### Adjusting share of Ta replaced by Nb to reach a chosen density for Ta (bcc)

Aim: find the share of Ta replaced by Nb at which Ta (bcc) has a density of 14.970 g/cm³, within 0.400 g/cm³. The runs use PBEsol in VASP. Runs can only be done at 0, 25, 50, 75 and 100 %. Nothing in between is available.

At 100 % the calculation returns 8.831 g/cm³. As the opening run used the end-most setting and the result was too low, the search can only go one way from here. 75 % gave 10.880 g/cm³. A straight line through the last two runs reaches the target at about 25 %. The nearest setting available is 25 %, which gives 14.972 g/cm³. This meets the target of 14.970 g/cm³ to within the tolerance, and the search ends.